### Search among crystals that contain selenium for a crystal with the wanted band gap

The question is which of 9 crystals that contain selenium has a band gap of 0.90 eV, to within 0.02 eV. The band gap is calculated for one candidate at a time with PBE+D2 in ABINIT. Before these calculations, all structures were relaxed with rev-vdW-DF2.

The mean atomic mass is available for all the candidates, as follows.

<table>
<tr><th>candidate</th><th>mean atomic mass (u)</th></tr>
<tr><td>MoTeSe (P-6m2)</td><td>100.8</td></tr>
<tr><td>GeSe (rock salt)</td><td>75.8</td></tr>
<tr><td>Ge2SeS (Pmc2_1)</td><td>64.1</td></tr>
<tr><td>GeSe (Pnma)</td><td>75.8</td></tr>
<tr><td>MoTeSe (P6_3mc)</td><td>100.8</td></tr>
<tr><td>SiSnSe2F2 (Pmn2_1)</td><td>57.1</td></tr>
<tr><td>Ge5Sn3TeSe7 (Pm)</td><td>87.5</td></tr>
<tr><td>Sn2SeS (Pmc2_1)</td><td>87.1</td></tr>
<tr><td>Zn2GeSe3 (P3m1)</td><td>73.4</td></tr>
</table>

Among crystals that contain selenium, a higher mean atomic mass has mostly gone with a smaller band gap in earlier results. The search uses this as a guide. Starting with Ge5Sn3TeSe7: 0.55 eV. Since that is too low, Zn2GeSe3 is run next for its lower mean atomic mass (73.4 u). It gives 0.89 eV. This is the crystal we were looking for, so the search stops here.